## Locating the share of Cd replaced by Bi at which Cd2Sn2Sb3P (C2) attains a required lattice parameter c

This section describes a search for the share of Cd replaced by Bi at which the calculated lattice parameter c of Cd2Sn2Sb3P (C2) equals 6.39 Å within 0.01 Å. All runs used SevenNet-0 as implemented in SevenNet 0.13.0. Runs are available at 0, 8.33, 12.5 and 25 % and at no other settings.

Starting at 8.33 %, we obtain 6.42 Å. As the result lies above the target and one point alone does not show which way to proceed, we tried 0 % next, obtaining 6.39 Å. As this falls within the tolerance, the search stops, having taken two runs in total.